This study searches 9 crystals that contain selenium for a basal-plane thermal expansion coefficient at 300 K of 10.5 ×10⁻⁶/K within 1.0 ×10⁻⁶/K. Each candidate is evaluated in turn with PBEsol as implemented in Quantum ESPRESSO. The table below gives the bulk modulus of each candidate, taken from previous calculations.

```
candidate,bulk modulus (GPa)
CaSe (P6_3/mmc),40.22
VSe (WC type),152.62
RbLiSe (P4/nmm),23.71
CsLiSe (P4/nmm),20.52
MgCdSeS (P3m1),54.24
TiSiSe (P4/nmm),125.82
RbScSe2 (R-3m),43.40
MgZnSe2 (P3m1),55.29
CdSe (wurtzite),52.01
```

Earlier results for crystals that contain selenium indicate that those with a higher bulk modulus mostly have a smaller basal-plane thermal expansion coefficient at 300 K, and this trend guides the choice of candidates. The first candidate, TiSiSe, gives a basal-plane thermal expansion coefficient at 300 K of 6.9 ×10⁻⁶/K. Since the result lies below the target, the next candidate should have a lower bulk modulus. The choice is MgZnSe2 (55.29 GPa), giving 7.7 ×10⁻⁶/K. With the value too low, a lower bulk modulus is sought, and CaSe (40.22 GPa) is selected. It returns 9.8 ×10⁻⁶/K. This crystal thus satisfies the target, and the search ends after three runs in total.